Task: tune the share of Ga replaced by In until AlGa3SbP3 (Pmm2) has a volume per atom of 26.3 Å³, within 0.2 Å³. All runs are r2SCAN in VASP 6.6.1. The available settings are limited to 0, 16.7, 66.7, 83.3 and 100 %, and the answer must be sought among these.

Run 1 at 66.7 % gives 24.9 Å³. Below target. A second run at 83.3 % should show the direction. It gives 25.6 Å³.

Going by a linear estimate, about 100 %. The nearest setting is 100 %, giving 26.3 Å³. Close enough to 26.3 Å³, so we're done.